We look for a crystal with a density of states near the Fermi level of 1.343 states/eV per atom, give or take 0.060 states/eV per atom, among 13 crystals that contain lanthanum. The calculations use rev-vdW-DF2 in VASP 6.6.1 and are done for one candidate at a time. The table below lists the volume per atom for each candidate, taken from earlier calculations.

```
candidate           volume per atom (Å³)
LaAl3Pt (I4mm)                     20.34
LaNi2Sn2 (I4/mmm)                  20.77
LaAl (CsCl type)                   27.12
ThLa (CsCl type)                   33.10
LaAl3Cu (I4mm)                     19.56
LaNi2Si2 (I4/mmm)                  16.24
LaAl3Ag (I4mm)                     20.97
LaIn (CsCl type)                   30.30
LaZn3 (Cu3Au type)                 21.92
LaS (rock salt)                    25.02
LaCl (R-3m)                        32.12
LaCd (CsCl type)                   29.65
LaB6 (Pm-3m)                       10.16
```

For crystals that contain lanthanum, earlier results suggest that the density of states near the Fermi level tends to be higher when the volume per atom is larger. We let this guide the search.

For the first candidate, LaB6, we obtain a density of states near the Fermi level of 0.135 states/eV per atom. This is too low, so we turn to a crystal with a larger volume per atom: LaS, with 25.02 Å³. It gives 0.581 states/eV per atom. Since the value is too low, we look for a larger volume per atom. ThLa, at 33.10 Å³, gives 2.166 states/eV per atom. From a straight line through the last two results we estimate a volume per atom of 28.90 Å³. The nearest candidate left is LaCd, with 29.65 Å³, giving 1.348 states/eV per atom. The result fits the target of 1.343 states/eV per atom, so this is the crystal we wanted. In all, the search took four runs.